For AuBr (P4_2/ncm), the aim is a minimum direct gap of 3.158 eV, within 0.009 eV. The biaxial strain in the (001) plane is varied, and each setting is calculated with PBE0@PBE in GPAW. The geometries used here come from an earlier relaxation with PBE+D3(BJ). The accessible settings are limited to -1.6, -0.8, 0, +0.8 and +1.6 %.

The first setting tried is +0.8 %. It gives 3.197 eV. This value is too high. One run does not show which way to move, so a second run is made at +1.6 %. It gives 3.239 eV. The last two runs define a straight line that meets the target at roughly +0.06 %. The setting 0 % lies closest to this. It gives 3.156 eV. This result is within the tolerance. No further run is needed.